**The density of crystals of space group Pm-3m and the choice of one crystal to match a target**

Out of 13 crystals of space group Pm-3m, the aim was to find one with a density of 7.1 g/cm³, allowing 0.4 g/cm³. Candidates were calculated one after another with LDA in GPAW 26.7.0. The mean atomic mass of each candidate was already known and was listed in the table below.

```
candidate,mean atomic mass (u)
TaV3C4,47.73
SrB6,21.78
Ca3PN,33.04
Ti3NiSi8,35.58
CsLi3Br4,59.17
Fe3RhN,56.89
HfTi3CN3,47.02
CeIr3B,145.52
Ba3BiN,127.00
S,32.06
Sc3AlN4,27.23
Li4Cl3F,19.14
RhRu3N,84.03
```

The choice was guided by earlier results for crystals of space group Pm-3m: among them, a higher mean atomic mass mostly came with a higher density.

A first run was made for Fe3RhN, giving 9.3 g/cm³.

The last value exceeded the target, so Ca3PN, with its lower mean atomic mass of 33.04 u, was calculated next, giving 2.8 g/cm³.

A straight line through the last two results put the target at a mean atomic mass of about 48.82 u. Of the remaining candidates, TaV3C4 came nearest, at 47.73 u, and gave 8.6 g/cm³.

From the last two results, a linear estimate gave a mean atomic mass of about 43.93 u. Of those not yet calculated, HfTi3CN3 was nearest at 47.02 u. It gave 7.9 g/cm³.

Being too high, the result led to the choice of Ti3NiSi8, a crystal with a lower mean atomic mass of 35.58 u, which yielded 3.7 g/cm³.

After five runs, the search was stopped. The results gathered and the guiding rule placed the mean atomic mass of the wanted crystal between 35.58 u and 47.02 u, but no remaining candidate had a value there. Of the crystals computed, HfTi3CN3 came closest, with 7.9 g/cm³.